### Finding the biaxial strain in the (001) plane that gives Ta2O5 (Pmm2) a target volume per atom

The aim is to find the biaxial strain in the (001) plane that brings the volume per atom of Ta2O5 (Pmm2) to 12.40 Å³, with a tolerance of 0.03 Å³. Runs were done with PBEsol in VASP 6.6.1. It should be kept in mind that calculations are possible at 0, +1.2, +2.4 and +3.6 % and at no other settings.

At +1.2 %, a value of 12.60 Å³ is obtained.

The value so far is too high. Since stretching a crystal usually gives it more volume, the next run uses 0 %, which gives 12.39 Å³.

With this, the tolerance is satisfied and the search was stopped.